The lattice parameter a of NiPd2PtSi4 (Pm) should reach 5.4546 Å within 0.0030 Å. The pressure is varied to find the point. Method: PBEsol, program: VASP 6.6.1. The available settings are 0, 1.5, 3, 4.5 and 6 GPa. No others can be run.

Starting point: 1.5 GPa. Result: 5.4410 Å. Current value: too low. Since pressure usually shortens the lattice parameters, the search moves toward 0 GPa. The run at 0 GPa gives 5.4555 Å. The target was 5.4546 Å. This result is within the tolerance. No further runs are needed. Interpolation between the runs puts exactly 5.4546 Å at about 0.09 GPa.